At what biaxial strain in the (100) plane does the minimum direct gap of GeO2 (rutile) come to 4.01 eV, to within 0.05 eV? I looked for it with PBE0@PBE, run in GPAW. The structures were not relaxed with the method used here. That step was done with PBEsol. Any run would have to use one of 0, +1.5, +3 and +4.5 %.

At 0 %, the first result is 4.15 eV. My first run sat at the very end of the available settings. Its value came out too high. So the search can only move in one direction. I ran +1.5 % next. The result is 3.88 eV. So there is no setting that works. 4.01 eV lies between what 0 % and +1.5 % give, and they are adjacent. Both results are outside the tolerance. Of the two, +1.5 % is closer at 3.88 eV. A straight-line estimate gives about +0.8 % for the target.